### The volume per atom of CrWN2 (P-6m2) as a function of biaxial strain in the (0001) plane, and where it meets the target

At what biaxial strain in the (0001) plane does the volume per atom of CrWN2 (P-6m2) come to 9.11 Å³, within 0.01 Å³? Calculations with PBEsol in Quantum ESPRESSO will settle this. The calculations are limited to a fixed set of settings, namely -1.5, -1, -0.5 and 0 %, and no values in between are available.

We begin at -1 % and obtain 8.96 Å³. The value so far is too low. Since stretching a crystal usually gives it more volume, the next setting should lie on the side this indicates, and so we take -0.5 %, which gives 9.03 Å³. A linear estimate from the last two runs puts the target at roughly +0.07 %. The nearest setting is 0 %, which gives 9.11 Å³. That lies within the tolerance of the target, so the search ends here.